The question addressed here is at which pressure the density of Zn (hcp) reaches 7.83 g/cm³, within 0.03 g/cm³, and it is answered by PBEsol calculations in the unnamed plane-wave code. Calculations are available only at -1, 0, 0.9, 4.5, 9, 15, 22.5 and 30 GPa, so the answer can be given only in terms of these settings.

The search begins at 0 GPa, where the calculation yields 7.75 g/cm³.

The value obtained so far is too low, and since pressure raises the density, the next run was placed at 0.9 GPa, which gave 7.83 g/cm³.

This lies within the tolerance of the target, and the search therefore ends here.